Target: a band gap of 2.550 eV, within 0.100 eV. Candidates: 9 crystals of space group R-3. Each is calculated with LDA in GPAW, one at a time.

Earlier calculations give the volume per atom for each candidate. These values are listed below.

| candidate | volume per atom (Å³) |
|---|---|
| Li2SbPO6 | 8.6 |
| MgGeSe3 | 21.6 |
| MgGeO3 | 9.5 |
| HfSnO3 | 16.3 |
| ZnGeO3 | 9.6 |
| CdTiO3 | 11.3 |
| MgGeS3 | 18.3 |
| MgTiBi2O6 | 11.9 |
| YMo6S8 | 17.0 |

For crystals of space group R-3, a larger volume per atom mostly goes with a smaller band gap. The choice of candidate follows this.

The first candidate is MgGeSe3. Its band gap comes out at 0.000 eV. This is too low. A crystal with a smaller volume per atom is next: MgTiBi2O6, with 11.9 Å³. It gives 2.502 eV. This meets the target of 2.550 eV. The search ends here.